### Selection from crystals that contain iodine by band gap

Target: a band gap of 0.508 eV within 0.020 eV, among 10 crystals that contain iodine. Each candidate was calculated individually with PBE+D3(BJ) using VASP 6.6.1.

The candidates and their formation energies, as obtained in earlier calculations, are as follows.

```
candidate           formation energy (eV/atom)
Zn2AsI (R3m)                             -0.31
InAgI4 (P2/m)                            -0.67
GaCuIBr3 (Cm)                            -0.67
TaFeP2I2 (P-6m2)                         -0.14
ZrSnAs2I2 (P2/m)                         -0.44
LiAuI4 (P2_1/c)                          -0.73
CuIrAs2I2 (P2_1/c)                       -0.03
NbSbI (P3m1)                             -0.17
NbBiP2I2 (P2/m)                          -0.03
HgICl (P-4m2)                            -0.59
```

Earlier results for crystals that contain iodine show that those with a higher formation energy mostly have a smaller band gap. This trend guided the choice of candidates.

1. The calculation for NbSbI, taken first, yields 0.000 eV.
2. To raise the result, a candidate with a lower formation energy was selected: InAgI4, with -0.67 eV/atom. It gives 0.527 eV.

The result matches the target of 0.508 eV within the tolerance, so this is the crystal sought.